The goal is a substitution energy of 3.314 eV, within 0.090 eV, and the candidates are 9 molybdenum-doped crystals. Calculations with MACE-MPA-0 in MACE 0.3.16 are done for one candidate at a time.

Earlier calculations give the distance to the site's neighbours of each candidate, as listed below.

```
candidate  crystal structure                      defect  mean distance to neighbours (Å)
Mn4Al11                  P-1  Mo-doped, cell of 30 atoms                           2.6700
ZrHfW4                 F-43m  Mo-doped, cell of 24 atoms                           3.1748
MgCr5Se8               F-43m  Mo-doped, cell of 28 atoms                           2.4614
InCuSe2                I-42d  Mo-doped, cell of 32 atoms                           2.4790
Ta                       bcc  Mo-doped, cell of 32 atoms                           2.8230
MnB2                  P6/mmm  Mo-doped, cell of 24 atoms                           2.2938
Ti5CN4                  I4/m  Mo-doped, cell of 30 atoms                           2.1604
SiC                   P6_3mc  Mo-doped, cell of 48 atoms                           2.0046
V3Sn                   Pm-3n  Mo-doped, cell of 32 atoms                           2.8821
```

Among molybdenum-doped crystals, a larger distance to the site's neighbours has mostly gone together with a lower substitution energy in earlier results, and the search uses this to choose the next candidate.

1. The search begins with Mo-doped MgCr5Se8. Its substitution energy is 1.513 eV.
2. That is too low. A candidate with a smaller distance to the site's neighbours is needed, so Mo-doped SiC (2.0046 Å) comes next and gives 3.320 eV.

The result lies within the tolerance, which makes this the crystal the search set out to find.